**Finding the right strain along [110] under uniaxial stress for a target volume per atom of Ba4Ti5PbO15 (P4/mmm)**

The question here: at what strain along [110] under uniaxial stress does the volume per atom of Ba4Ti5PbO15 (P4/mmm) reach 12.90 Å³, within 0.01 Å³? We answer it with MACE-MPA-0 calculations in MACE 0.3.16. In this set of calculations, runs are possible at -1.5, -1, -0.5 and 0 % and nowhere in between.

Our first calculation is at 0 %, and it gives 13.00 Å³. So far the result is too high. We know that stretching a crystal usually gives it more volume. That points us to −0.5 %, and this run gives 12.97 Å³. The last two runs, joined by a straight line, point to roughly −1.67 %. We take −1.5 %, the nearest option, which gives 12.90 Å³. That meets the target, so we stop after three runs.

Here are all of these runs together, in the order in which we did them.

| strain (%) | volume per atom (Å³) |
|---|---|
| 0 | 13.00 |
| −0.5 | 12.97 |
| −1.5 | 12.90 |